Finding the thickness of a film with (110) faces that gives LiMg2Pt (Heusler) a target density of states near the Fermi level

Which thickness of a film with (110) faces brings the density of states near the Fermi level of LiMg2Pt (Heusler) to 0.549 states/eV per atom, within 0.007 states/eV per atom? Calculations with PBEsol in VASP can answer this. The available settings are limited to 4.5, 6.8, 9 and 11.3 Å, so the answer has to be taken from among these.

At 6.8 Å, the calculation gives 0.449 states/eV per atom. Too low, but with only one run the direction is unknown. A run at 9 Å gave 0.425 states/eV per atom. The direction was wrong, so I tried 4.5 Å on the other side instead, which gave 0.545 states/eV per atom. This lies within the tolerance, so the search ends here.